## Screen of crystals of space group P3m1 by Fermi velocity

Using AM05 in SIESTA, the Fermi velocity is calculated candidate by candidate until one of the 11 crystals of space group P3m1 comes within 0.2 ×10⁵ m/s of 1.2 ×10⁵ m/s. Known values of mean atomic mass for all candidates are listed here.

| candidate | mean atomic mass (u) |
|---|---|
| GaInAsN | 68.4 |
| NbVC | 52.0 |
| BeNiO2 | 24.9 |
| GaBSbAs | 69.3 |
| CuSbSe2 | 85.8 |
| NbWCN | 75.7 |
| GeSn2C | 80.5 |
| TiNbCN | 41.7 |
| TaVN | 82.0 |
| Co2NCl | 41.8 |
| TaNbN | 96.0 |

Within crystals of space group P3m1, earlier results point to a higher Fermi velocity for those with a higher mean atomic mass, in most cases. This serves as a guide in the search. First in line is NbWCN, with a Fermi velocity of 3.9 ×10⁵ m/s. Too high. The search turns to Co2NCl, whose mean atomic mass of 41.8 u is lower, and finds 1.3 ×10⁵ m/s. Here the search is complete. This is the crystal that matches 1.2 ×10⁵ m/s.